Biaxial strain in the (0001) plane and the maximum zone-centre phonon frequency without LO shift of BAs (P6_3/mmc)

We search for the biaxial strain in the (0001) plane that brings the maximum zone-centre phonon frequency without LO shift of BAs (P6_3/mmc) to 799 cm⁻¹ within 3 cm⁻¹, using rev-vdW-DF2 in VASP 6.6.1. The available runs cover -1, -0.5, 0, +0.5 and +1 % and no settings in between.

Starting at +1 %, the result is 781 cm⁻¹. The search opens at the extreme end of the range, and the result there is too low. That leaves settings on one side only. We run 0 % next and obtain 812 cm⁻¹.

The straight line through the two latest runs hits the target at about +0.42 %. We take +0.5 %, the nearest setting, and obtain 797 cm⁻¹. This lies within the tolerance around the target of 799 cm⁻¹, so the search stops after three runs.